# Selecting point defects in crystals that contain phosphorus by change in volume per atom

Which of 9 point defects in crystals that contain phosphorus has a change in volume per atom of -0.60 %, within 0.10 %? The change in volume per atom is calculated with GFN1-xTB in tblite, one candidate at a time.

The table lists the distance to the site's neighbours of every candidate, taken from earlier calculations.

```json
[
  {"candidate": "AlGa2In2P5", "crystal structure": "Cm", "defect": "Sn-doped, cell of 30 atoms", "mean distance to neighbours (Å)": 2.58},
  {"candidate": "B2PN", "crystal structure": "Cm", "defect": "O-doped, cell of 32 atoms", "mean distance to neighbours (Å)": 1.84},
  {"candidate": "AlGa2AsP2", "crystal structure": "P3m1", "defect": "Te-doped, cell of 24 atoms", "mean distance to neighbours (Å)": 2.70},
  {"candidate": "Al3GaAsP3", "crystal structure": "Cm", "defect": "Mg-doped, −1% biaxial strain in the (001) plane, cell of 32 atoms", "mean distance to neighbours (Å)": 2.48},
  {"candidate": "Al6As5P", "crystal structure": "Cm", "defect": "Ga-doped, cell of 36 atoms", "mean distance to neighbours (Å)": 2.48},
  {"candidate": "Ga4As3P", "crystal structure": "Cm", "defect": "12.5% Si", "mean distance to neighbours (Å)": 2.37},
  {"candidate": "Al3BAs2P2", "crystal structure": "P3m1", "defect": "Si-doped, cell of 32 atoms", "mean distance to neighbours (Å)": 2.22},
  {"candidate": "Ga2InAs2P", "crystal structure": "P3m1", "defect": "Cd-doped, cell of 24 atoms", "mean distance to neighbours (Å)": 2.64},
  {"candidate": "Al5GaAs2P4", "crystal structure": "Cm", "defect": "12.5% C", "mean distance to neighbours (Å)": 2.10}
]
```

The candidates are point defects in crystals that contain phosphorus. Earlier results for point defects in crystals that contain phosphorus indicate that a larger distance to the site's neighbours mostly comes with a larger change in volume per atom, and this guides which candidate is tried.

The first candidate is Ga4As3P with 12.5% Si, with a change in volume per atom of 0.67 %.

The next candidate, Si-doped Al3BAs2P2, has a smaller distance to the site's neighbours of 2.22 Å and gives 2.65 %.

Contrary to the rule of thumb, Si-doped Al3BAs2P2 moves the result away from the target, which shows that the distance to the site's neighbours is not the only factor. The search continues. The next candidate, O-doped B2PN, has a smaller distance to the site's neighbours of 1.84 Å and gives -0.65 %.

This crystal is the one sought, and the search ends after three runs.